### Determination of the pressure that yields a prescribed volume per atom in AlGa3As2P2 (Cm)

A sequence of runs with r2SCAN in VASP is carried out to identify the pressure at which the volume per atom of AlGa3As2P2 (Cm) equals 21.010 Å³ within 0.040 Å³. The settings considered here are restricted to 0, 1, 2 and 3 GPa.

An initial run is made at 0 GPa and results in 21.507 Å³. It is known that pressure lowers the volume per atom. With the current value too high, the calculation was therefore repeated at 1 GPa, which yielded 21.250 Å³. From a straight line through the two most recent results, the target is expected at about 1.9 GPa. The run is made at 2 GPa, the nearest available setting, and gives 21.009 Å³. The result is therefore sufficiently close to the target of 21.010 Å³, and no further runs were needed.